Search over share of S replaced by Se for a given density in CdS (zinc blende)

Calculations with r2SCAN in VASP serve to determine the share of S replaced by Se at which CdS (zinc blende) reaches a density of 4.95 g/cm³, within 0.04 g/cm³. Calculations can be carried out only at the following settings: 0, 25, 50, 75 and 100 %.

Starting at 100 %, the result is 5.50 g/cm³.

With the first run at the end of the available range and its result too high, all remaining candidates lie on one side. 50 % is tried next and gives 5.14 g/cm³.

Drawing a straight line through the last two results points to about 24 %. At 25 %, the nearest setting available, the result is 4.93 g/cm³.

This meets the target of 4.95 g/cm³ within the tolerance, and no further runs are needed after three runs.